Search among crystals of space group Cm for a target shear modulus

From 11 crystals of space group Cm, a crystal with a shear modulus of 16.14 GPa, within 4.00 GPa, is to be found. Candidates are calculated singly with SevenNet-0 in SevenNet.

Values of formation energy already calculated for the candidates are collected in the following table.

| candidate | formation energy (eV/atom) |
|---|---|
| W3Mo2C5 | −0.09 |
| WSiC2 | 0.13 |
| Si5Sn7 | 0.15 |
| Zn2Ga2CdGeO8 | −1.53 |
| HfTa4NbN6 | −1.17 |
| Ta2Nb4C3 | −0.57 |
| Ge3SnPb3C | 0.56 |
| Al4In4P7N | −0.36 |
| HfTiN2 | −1.80 |
| Sn4Se3S5 | −0.37 |
| Y3Sc2InN6 | −1.45 |

Among crystals of space group Cm, a higher formation energy has mostly been found together with a lower shear modulus in earlier calculations, and the search is guided accordingly.

1. The search starts with Al4In4P7N, for which 28.22 GPa is obtained.
2. Too high. A higher formation energy is chosen next, that of WSiC2 (0.13 eV/atom), which yields 52.42 GPa.
3. Contrary to the rule of thumb, WSiC2 lies further from the target, which shows that the formation energy alone does not decide. The search goes on. Since the value is too high, Ge3SnPb3C is calculated next for its higher formation energy of 0.56 eV/atom. The result is 7.17 GPa.
4. Since the value is too low, Si5Sn7 is calculated next for its lower formation energy of 0.15 eV/atom. The result is 13.36 GPa.

The search among the crystals ends here, since this one fulfils the condition.